The task is to pick out, from 13 crystals that contain molybdenum, one with a maximum zone-centre phonon frequency without LO shift of 903 cm⁻¹ within 30 cm⁻¹. The candidates are calculated singly with r2SCAN in the unnamed plane-wave code. Earlier calculations already give the mean nearest-neighbour distance of each candidate, listed below.

```
candidate  structure  mean nearest-neighbour distance (Å)
NbMo       CsCl type                               2.7879
Nb2Mo3          R-3m                               2.7473
MoSiGe        P4/nmm                               2.5939
WMoN             R3m                               2.1534
TaWMoN3           R3                               2.1882
NbWMo2       Heusler                               2.7593
TiTaMo          P3m1                               2.7264
Nb2MoO8         Cmm2                               1.8391
MoSb         WC type                               2.7282
TiNbAlMo       F-43m                               2.7693
BaMoO4        I4_1/a                               1.9350
TaMoC2         P-3m1                               2.2298
Mo2GeC         P-6m2                               2.3095
```

Earlier results for crystals that contain molybdenum show that those with a larger mean nearest-neighbour distance mostly have a lower maximum zone-centre phonon frequency without LO shift. We use this to guide the choice. First up is NbMo, with a maximum zone-centre phonon frequency without LO shift of 255 cm⁻¹. The result is below the target, so the next pick has a smaller mean nearest-neighbour distance. That is BaMoO4, with 1.9350 Å, and it gives 908 cm⁻¹. This is the one we were looking for, found after two runs.